**Picking out one of the crystals of space group R3m by its volume per atom**

Here we search 12 crystals of space group R3m for one whose volume per atom comes to 17.151 Å³ within 0.900 Å³. Calculations with r2SCAN in the unnamed code are run for one candidate at a time.

We do not need to calculate the mean atomic mass, because it is already known for all candidates, and the table lists it.

| candidate | mean atomic mass (u) |
|---|---|
| TiMoN2 | 42.96 |
| InPbAsSe | 118.98 |
| AlGa4Sb4N | 80.69 |
| Si7Pb | 50.47 |
| LiAgO | 43.60 |
| GaAgBrN | 67.88 |
| MgO | 20.15 |
| TaSiC2 | 58.26 |
| Al4As2PN | 37.84 |
| Ge2SnN4 | 45.71 |
| HgPbTe2 | 165.75 |
| Ca2LiPt | 70.54 |

To choose among the candidates, we relied on a trend seen in earlier results for crystals of space group R3m: a higher mean atomic mass mostly goes with a larger volume per atom.

The first candidate is TiMoN2, and its volume per atom comes out as 12.012 Å³.

The result is below the target. Following the rule of thumb, we turn to a higher mean atomic mass and try GaAgBrN (67.88 u), which gives 17.249 Å³.

That matches the target of 17.151 Å³, and so this crystal is the one sought. The search took two runs in total.